This search goes through 13 crystals that contain beryllium to find a band gap of 7.7 eV, within 0.1 eV. We calculate the band gap with LDA in Quantum ESPRESSO for one crystal at a time. We use crystal structures that r2SCAN relaxed beforehand. The known mean atomic mass of all candidates appears in the following table.

| candidate | structure | mean atomic mass (u) |
|---|---|---|
| BeAu | P2_13 | 103 |
| Mg3Be2CdTe6 | Cm | 81 |
| BeReN2 | P6_3/mmc | 56 |
| Zn2BeSe2S | Imm2 | 55 |
| Be3CdSeS3 | Amm2 | 39 |
| La2BeSb2S | P-6m2 | 94 |
| Mg4BeCdTe6 | Cm | 82 |
| BaBe2Sb2 | I4/mmm | 80 |
| La2BeSb2Se | P-6m2 | 102 |
| BeO | wurtzite | 13 |
| MgBe4CdTe6 | P3 | 78 |
| La2BeSb2Te | P-6m2 | 110 |
| BeTeO4 | I-4 | 33 |

Earlier results for crystals that contain beryllium guide the search. In these crystals, the band gap is mostly smaller when the mean atomic mass is higher. A first calculation for La2BeSb2Se yields 0.4 eV. Too low, so we pick a crystal with a lower mean atomic mass, namely BeTeO4 at 33 u. It yields 2.8 eV. A lower mean atomic mass should raise the value, so we try BeO (13 u) and find 7.7 eV. This crystal is therefore the one the search looks for.